### Choosing the pressure for a target lattice parameter c in SnSiO4 (R-3m)

We want to know at what pressure the lattice parameter c of SnSiO4 (R-3m) comes to 27.9818 Å, give or take 0.0300 Å. To find out, we run PBEsol in CP2K. Runs can only be done at the following settings: 0, 2, 4 and 8 GPa.

Starting at 0 GPa, we obtain 28.3289 Å. It helps to remember that pressure usually shortens the lattice parameters. Our value is too high, so 2 GPa is the next setting on the right side, and it gives 28.1510 Å. Drawing a straight line through the last two results, the target lies near 3.9 GPa. The nearest available setting, 4 GPa, gives 27.9793 Å. That is close enough to 27.9818 Å, and the search ends after three runs.